### AlIr (CsCl type): steering its density of states near the Fermi level with the thickness of a film with (110) faces

For AlIr (CsCl type), the goal is a density of states near the Fermi level of 0.29 states/eV per atom, with a tolerance of 0.02 states/eV per atom. The setting to vary is the thickness of a film with (110) faces, and each run is a PBE calculation in VASP 6.6.1. The atomic positions and cell shapes were taken from PBEsol relaxations done beforehand. The available runs cover 4.2, 8.5, 12.7 and 16.9 Å and nothing in between.

The search opens at 4.2 Å, where the result is 0.75 states/eV per atom.

The search began at one boundary of the settings, where the value proved too high. Moving to the only side left, it tries 8.5 Å and finds 0.42 states/eV per atom.

Since the last step helped but fell short, the next run is at 16.9 Å, further in the same direction. It returns 0.24 states/eV per atom.

Since the target falls between the values at 8.5 Å and 16.9 Å, we try 12.7 Å, which sits between them, and get 0.28 states/eV per atom.

This lies close enough to the target to end the search.